AlAg (R-3m), density of states near the Fermi level. Want 0.385 states/eV per atom, within 0.006 states/eV per atom. Will scan share of Ag replaced by Ni. PBE calculations in VASP. The available settings are 0, 25, 50, 75 and 100 %. Nothing in between can be run.

Initial setting 0 %. Got 0.362 states/eV per atom. The value from the first run was too low. That run was already at an end of the available settings. So the search moves to the one side left. Next is 50 %, with 0.401 states/eV per atom. A line through the last two points hits the target near 29 %. Closest option is 25 %. Got 0.386 states/eV per atom. That is within the tolerance. We stop here.